So, for Ge (diamond): which thickness of a hydrogen-capped film with (111) faces brings its band gap to 0.415 eV, to within 0.020 eV? We'll work it out with r2SCAN, using VASP 6.6.1. The atomic positions and cells were relaxed with PBE first. We can only run it at 6.7, 10, 13.3 and 16.6 Å, so those are the settings to pick from.

Our first run is at 6.7 Å, and it comes out at 0.810 eV. Too high on the first try, and that was at the end of the range, so there is nothing further in that direction. We go to 10 Å, which comes out at 0.586 eV. We're getting closer, but we need to go further. At 16.6 Å we get 0.423 eV. This is close enough to 0.415 eV, within the tolerance, so the search is done after three runs.